Which of 10 crystals of space group Pnma has a mean nearest-neighbour distance of 2.40 Å, within 0.07 Å? The mean nearest-neighbour distance is calculated with r2SCAN+D3(BJ) in the unnamed plane-wave code, one candidate at a time.

Known mean atomic mass of the candidates:

```
candidate,mean atomic mass (u)
TeH4CN2,21.5
BiSeBr,122.6
SeC2S2N2,27.9
Sb2Se3,96.1
BiSBr,107.0
HgO,108.3
CO2,14.7
LaF3,49.0
BiTeBr,138.8
BiBrO,101.6
```

Within crystals of space group Pnma, earlier results show mean atomic mass and mean nearest-neighbour distance mostly rising together, a higher mean atomic mass with a larger mean nearest-neighbour distance. This guides the search.

The first candidate is CO2, with a mean nearest-neighbour distance of 1.16 Å. The value falls short of the target, so the next candidate has a higher mean atomic mass. Sb2Se3, at 96.1 u, gives 2.64 Å. The value lies above the target, so LaF3 is chosen for its lower mean atomic mass, 49.0 u. It yields 2.43 Å. This meets the target within the tolerance, so the search ends here with this crystal.